The question was which of 9 single layers had an electron affinity of 4.09 eV, within 0.08 eV. We calculated the electron affinity one candidate at a time, with HSE06@PBE in GPAW. The crystal structures had been relaxed with PBE before these calculations.

Earlier work had computed the band gap for all candidates. The values follow.

| candidate | band gap (eV) |
|---|---|
| InBr | 3.07 |
| Bi4Se3S3 | 1.86 |
| GeO | 3.67 |
| GeBrN | 2.51 |
| BaBiS2F | 1.43 |
| GaP | 2.11 |
| InI | 2.72 |
| InCl | 3.51 |
| CaCdCl4 | 5.38 |

Among single layers, a larger band gap had mostly gone with a smaller electron affinity in earlier results. We used this to choose. GaP was calculated first. The electron affinity was 3.70 eV. Below the target. A crystal with a smaller band gap was needed. We took BaBiS2F (1.43 eV), which gave 4.37 eV. The linear estimate gave a band gap of about 1.71 eV. Bi4Se3S3, at 1.86 eV, was the nearest candidate left. Its result was 4.33 eV. The target window for band gap was set at 1.86 eV to 2.11 eV. It followed from the earlier results and the rule that guided the search. No candidate left untried had a band gap inside it. The nearest value was Bi4Se3S3's, 4.33 eV. The search ended there.